I looked for a crystal among 12 crystals of four elements with a density of 11.0 g/cm³, give or take 0.2 g/cm³. Each candidate was calculated in turn with PBEsol in the unnamed plane-wave code. This table gives the mean atomic mass of each candidate, known before the search.

```
candidate	structure	mean atomic mass (u)
Ni2AuPdSn2	P4/nmm	109.7
Zn2Ge2SbP3	C2	61.3
Cd2SiGeN4	I-4	47.7
AlGa3In2N6	P31m	45.8
Ba2CaWO6	I4/m	59.5
Ca2ZnWO6	I4/m	42.5
NbMnInCo	F-43m	80.4
BaHf2PbO6	P4/mmm	79.8
Al3Ga3AsP5	Cm	43.3
ScZn2Te3F	P-6m2	82.5
Sr2HfSnO6	P4/mmm	56.8
CoNiPtSi3	R3m	66.2
```

The choice follows a trend seen earlier among crystals of four elements, where a higher mean atomic mass mostly goes with a higher density. The search starts at AlGa3In2N6, whose density is 6.1 g/cm³. Below the target, so I went to a higher mean atomic mass. ScZn2Te3F (82.5 u) gives 6.6 g/cm³. Too low. I moved to Ni2AuPdSn2, whose mean atomic mass is higher at 109.7 u, and got 11.1 g/cm³. This crystal is the match, and the search is finished after three runs.